For CsBSe3 (P2_1/c), which share of B replaced by Ga gives a lattice parameter a of 7.8059 Å? A result within 0.0080 Å counts. We find out with PBE in GPAW. Keep the available settings in mind. They are 0, 25, 50, 75 and 100 %, and nothing in between.

The first try is at 0 %, and it gives 7.7809 Å. Since the first setting was at the end of the list and gave a value that is too low, the remaining settings all lie on one side. We take 25 %. The result is 7.8089 Å. The search ends here, after two runs, since this result meets the target within the tolerance.